The mean nearest-neighbour distance of Cd4HgTe3Se2 (Imm2) is to be brought to 2.7263 Å, within 0.0009 Å, by choosing the biaxial strain in the (100) plane. PBEsol calculations in VASP are used. Calculations are available only at -1, -0.5, 0, +0.5 and +1 %.

The search starts at −1 %. This gives 2.7211 Å. The last result was too low. In general, stretching a crystal usually moves its atoms apart. This led to 0 % as the next setting, with a result of 2.7311 Å. The last two runs define a straight line. It meets the target at about −0.48 %. The next run is at −0.5 %, the nearest setting. The result is 2.7262 Å. At −0.5 %, the result of 2.7262 Å meets the target of 2.7263 Å. The search ends after three runs.